### Identifying a crystal with a prescribed defect formation energy among point defects in crystals that contain zirconium

Among 11 point defects in crystals that contain zirconium, one with a defect formation energy of 5.94 eV within 0.20 eV is sought. Candidates are calculated one after the other with PET-OMAD-S using UPET. The following table lists the outward shift of the neighbours of the candidates, taken from earlier calculations.

```json
[
  {"candidate": "Zr2Rh", "crystal structure": "I4/mcm", "defect": "Rh vacancy, cell of 23 atoms", "mean outward shift of neighbours (Å)": -0.04},
  {"candidate": "Zr3WMo2N6", "crystal structure": "R3", "defect": "W-on-Mo antisite (site 2 of 2), cell of 36 atoms", "mean outward shift of neighbours (Å)": -0.02},
  {"candidate": "ZrTiN2", "crystal structure": "R-3m", "defect": "Ti-on-Zr antisite, cell of 28 atoms", "mean outward shift of neighbours (Å)": -0.06},
  {"candidate": "ZrSnSe2S2", "crystal structure": "Cm", "defect": "S-on-Sn antisite, cell of 24 atoms", "mean outward shift of neighbours (Å)": -0.12},
  {"candidate": "ZrTi2", "crystal structure": "P6/mmm", "defect": "Ti vacancy, cell of 35 atoms", "mean outward shift of neighbours (Å)": -0.04},
  {"candidate": "ZrHfAl4C5", "crystal structure": "R3m", "defect": "Al vacancy (site 1 of 4), cell of 32 atoms", "mean outward shift of neighbours (Å)": 0.04},
  {"candidate": "ZrHfTiN3", "crystal structure": "Imm2", "defect": "N vacancy (site 3 of 3), cell of 29 atoms", "mean outward shift of neighbours (Å)": 0.05},
  {"candidate": "ZrHfWMo3", "crystal structure": "R3m", "defect": "Mo vacancy, cell of 23 atoms", "mean outward shift of neighbours (Å)": -0.08},
  {"candidate": "ZrHfTa2Si4", "crystal structure": "Pmm2", "defect": "Hf vacancy, cell of 31 atoms", "mean outward shift of neighbours (Å)": -0.07},
  {"candidate": "Zr2Hf2C3N", "crystal structure": "R-3m", "defect": "Zr vacancy, cell of 31 atoms", "mean outward shift of neighbours (Å)": 0.07},
  {"candidate": "ZrHfCN", "crystal structure": "R3m", "defect": "Hf vacancy, cell of 27 atoms", "mean outward shift of neighbours (Å)": 0.12}
]
```

In selecting candidates, use is made of the observation, based on earlier results for point defects in crystals that contain zirconium, that a larger outward shift of the neighbours is mostly associated with a higher defect formation energy. The search begins with the Rh vacancy in Zr2Rh, for which the calculation gives 2.66 eV. To raise the result, a candidate with a larger outward shift of the neighbours is selected, namely the N vacancy in ZrHfTiN3 (0.05 Å). It yields 3.14 eV. Since the result falls short of the target, the next candidate is chosen with a larger outward shift of the neighbours. This is the Hf vacancy in ZrHfCN, with an outward shift of the neighbours of 0.12 Å, and its calculation yields 6.04 eV. As this value is within the tolerance of the target, the search is concluded, and this crystal is the one sought.